The biaxial strain in the (001) plane is sought at which TiTaNbRu3 (Pmm2) has a mean nearest-neighbour distance of 2.648 Å (tolerance 0.001 Å). Runs are done with PBEsol in the unnamed plane-wave code. No settings other than -2.25, -1.5, -0.75 and 0 % can be run.

At 0 %, the first calculation yields 2.654 Å. Status: the value is too high. It is known that stretching a crystal usually moves its atoms apart. Setting -1.5 % lies on the side this indicates, and its result is 2.644 Å. By a linear estimate the target lies at about -0.90 %. The nearest setting, -0.75 %, is run next and gives 2.649 Å. That meets the target of 2.648 Å within the set tolerance, so no further runs are needed.